Finding the biaxial strain in the (010) plane that gives Ga2SiO5 (Pnma) its wanted mean nearest-neighbour distance

For Ga2SiO5 (Pnma), we search for the biaxial strain in the (010) plane that yields a mean nearest-neighbour distance of 1.7242 Å within 0.0005 Å, running GFN1-xTB calculations in tblite. We restrict the runs to -3, -2, -1 and 0 %, and no intermediate settings are computed.

The search starts at -3 %, where the result is 1.7140 Å.

The search now has a value that is too low. Because stretching a crystal usually moves its atoms apart, it turns to -1 %, and this run produces 1.7204 Å.

The two most recent runs define a straight line that meets the target at about +0.2 %. The run at 0 %, the nearest available setting, gives 1.7241 Å.

With this result inside the tolerance, the search concludes.